The band gap of 10 crystals of space group I-4m2 that contain phosphorus is calculated one by one with PBE (CP2K 2026.2) until one reaches 0.68 eV within 0.04 eV.

Candidates with their formation energy, as calculated before:

<table>
<tr><th>candidate</th><th>formation energy (eV/atom)</th></tr>
<tr><td>Al3Sb2P</td><td>-0.285</td></tr>
<tr><td>B3Sb2P</td><td>0.255</td></tr>
<tr><td>Ga3AsP2</td><td>-0.414</td></tr>
<tr><td>Ga3Sb2P</td><td>-0.201</td></tr>
<tr><td>GaIn4As4P</td><td>-0.259</td></tr>
<tr><td>In3Sb2P</td><td>-0.131</td></tr>
<tr><td>Al8Sb4AsP3</td><td>-0.346</td></tr>
<tr><td>In5SbAs2P2</td><td>-0.198</td></tr>
<tr><td>Al2GaAsP2</td><td>-0.527</td></tr>
<tr><td>GaSb2As2P</td><td>0.180</td></tr>
</table>

Previous results for crystals of space group I-4m2 that contain phosphorus: higher formation energy, mostly smaller band gap. Used to order the candidates. Run 1, B3Sb2P: band gap 0.35 eV. This is too low, so the next candidate has a lower formation energy: GaSb2As2P, with 0.180 eV/atom. It gives 0.00 eV. GaSb2As2P moved the result away from the target, against the rule of thumb. Formation energy does not decide alone. Search continues. To bring the result up, In3Sb2P is calculated next, with a lower formation energy of -0.131 eV/atom. It gives 0.00 eV. Below target, so lower formation energy next: Ga3AsP2, formation energy -0.414 eV/atom, gives 0.93 eV. A line through the last two points gives formation energy near -0.338 eV/atom. Al8Sb4AsP3, at -0.346 eV/atom, is nearest. Result 0.67 eV. That meets the target of 0.68 eV, so this crystal is the one looked for. Stopped after five runs.